# Locating a crystal with a set band gap among crystals that contain oxygen

Which of 10 crystals that contain oxygen has a band gap of 1.459 eV, within 0.030 eV? Candidates are run in turn with rev-vdW-DF2 in VASP 6.6.1. The crystal structures were relaxed with rVV10 beforehand.

The mean atomic mass is already known for all candidates and is listed as follows.

```
candidate  structure  mean atomic mass (u)
MgZnSn2O4     P4/nmm                 48.89
SnPb3O4         I4mm                100.54
ZnGe2SnO4       Pmm2                 49.17
ZnGeSn2O4         Pm                 54.93
ZnSn3O4         Pmm2                 60.69
Lu2Ge2O5       P-3m1                 63.91
In2Ge2O5       P-3m1                 50.54
ZnGe3O4         Pmm2                 43.41
H9C11O           P-1                  7.49
Y2Ge2O5        P-3m1                 44.79
```

Among crystals that contain oxygen, a higher mean atomic mass has mostly gone with a smaller band gap in earlier results, and the search uses this to choose the next candidate.

First candidate: Y2Ge2O5. Calculated band gap: 0.727 eV. This is too low, so a crystal with a lower mean atomic mass is next: H9C11O, with 7.49 u. It gives 1.957 eV. This is too high, so a crystal with a higher mean atomic mass is next: ZnGe3O4, with 43.41 u. It gives 0.987 eV. Search stopped. Judging by the results and the rule that guided the search, the mean atomic mass of the wanted crystal should lie between 7.49 u and 43.41 u. None of the candidates left untried has a mean atomic mass in that range. The closest result came from ZnGe3O4, at 0.987 eV. In total, three runs were made.